Which of 13 crystals that contain sulfur has a band gap of 3.4 eV, to within 0.1 eV? We calculate the band gap with HSE06 in VASP 6.6.1, one candidate at a time. Before these calculations, the structures were relaxed using PBEsol, which is not the method used for the values here. The table below gives the known mean atomic mass of each candidate.

| candidate | structure | mean atomic mass (u) |
|---|---|---|
| ScSbTe2S | Cm | 90.80 |
| Zn2TeS | P-4m2 | 72.60 |
| AlGa2InS6 | R3 | 47.36 |
| K2S | antifluorite | 36.75 |
| Cd4HgSe2S3 | R3m | 90.44 |
| Sn2SeS | P3m1 | 87.11 |
| LiTiS2 | P-3m1 | 29.73 |
| Be2Cd3Se4S | I-4m2 | 70.32 |
| Cd3HgSeS3 | P3m1 | 89.12 |
| Mg2SeS | P4/mmm | 39.91 |
| MgAg2SnS4 | I-4 | 60.87 |
| MgAg2SiS4 | I-4 | 49.55 |
| Ge2TeS | R3m | 76.23 |

Earlier results for crystals that contain sulfur show that those with a higher mean atomic mass mostly have a smaller band gap. This guides the choice of the next candidate.

The search begins with MgAg2SiS4, which gives 3.0 eV.

To bring the value up, we pick Mg2SeS, whose mean atomic mass of 39.91 u is lower. This yields 3.1 eV.

Since this falls short, we choose a candidate with a lower mean atomic mass, namely K2S (36.75 u). Its result is 3.4 eV.

This result is within the tolerance of the target value, so the search stops, having needed three runs.